We want to find the biaxial strain in the (111) plane at which AlAs (zinc blende) has a density of 3.73 g/cm³, give or take 0.01 g/cm³. To do so, we run calculations with PBEsol in VASP. Only the following settings can be computed: -0.8, 0, +0.8 and +1.6 %.

At 0 %, the starting point, the result is 3.69 g/cm³. The value so far is too low. Since stretching a crystal usually lowers its density, the next setting to try is -0.8 %, on the side this points to. It gives 3.73 g/cm³. This is close enough to the target of 3.73 g/cm³, so the search stops after two runs.